Aim: find which of 10 crystals that contain strontium has a transverse speed of sound of 2.441 km/s, within 0.040 km/s. The transverse speed of sound is calculated with PBE in CP2K, one candidate at a time. The mean atomic mass is already known for each candidate:

| candidate | structure | mean atomic mass (u) |
|---|---|---|
| SrSi2 | CdI2 type | 47.93 |
| Sr4TeSe3 | Pm-3m | 89.37 |
| BaSrF4 | R-3m | 50.16 |
| SrPbO3 | cubic perovskite | 68.56 |
| Sr5Pb3 | I4/mmm | 132.46 |
| SrSnO3 | cubic perovskite | 50.87 |
| SrSi2 | P4_132 | 47.93 |
| SrS | rock salt | 59.84 |
| BaSrSO | R3m | 68.25 |
| SrSe | rock salt | 83.30 |

Earlier data on crystals that contain strontium: mean atomic mass and transverse speed of sound mostly move in opposite directions. So a higher mean atomic mass points to a lower transverse speed of sound. This guides the selection.

Run 1 is for SrSi2 (CdI2 type). It gives 3.258 km/s. This is too high. The next choice is SrSe, whose mean atomic mass is higher, at 83.30 u. It gives 2.489 km/s. A straight line through the last two results puts the target at a mean atomic mass of about 85.51 u. Of the candidates left, Sr4TeSe3 comes nearest with 89.37 u, and it gives 2.421 km/s. It matches 2.441 km/s within the tolerance. The search ends with this crystal.